## Finding the biaxial strain in the (001) plane that gives Zn13Fe (C2/m) a chosen strain normal to the plane

The target is a strain normal to the plane of 1.152 % for Zn13Fe (C2/m), with a tolerance of 0.200 %. Runs with MACE-MPA-0 in MACE are made at different values of the biaxial strain in the (001) plane until it is met. No settings other than -2, -1, +1 and +2 % can be run.

At +1 %, the first calculation gives -1.032 %. The value so far is too low. It is known that a crystal that is stretched in a plane usually gets thinner across it. The next run therefore uses -2 %, which gives 2.306 %. Drawing a straight line through the two latest points places the target near -1.0 %. The run is made at -1 %, the nearest available setting, and gives 1.105 %. This result is within the tolerance. No further run is needed.